The task is to find the thickness of a film with (110) faces at which the band gap of SiTe2 (I-42d) reaches 0.971 eV, within 0.005 eV. Each run is a PBE calculation in GPAW 26.7.0. The crystal structures were relaxed beforehand with a different method, PBEsol. Calculations can be performed at 6.7, 11.1, 15.5 and 20 Å only.

The search starts at 15.5 Å, where the result is 0.952 eV. Too low, but a single run cannot show which way to move. The second run, at 6.7 Å, yields 1.039 eV.

Since the runs at 6.7 Å and 15.5 Å bracket the target, the next run is placed at 11.1 Å. The result is 0.971 eV. This value is close enough to the target, and the search stops here.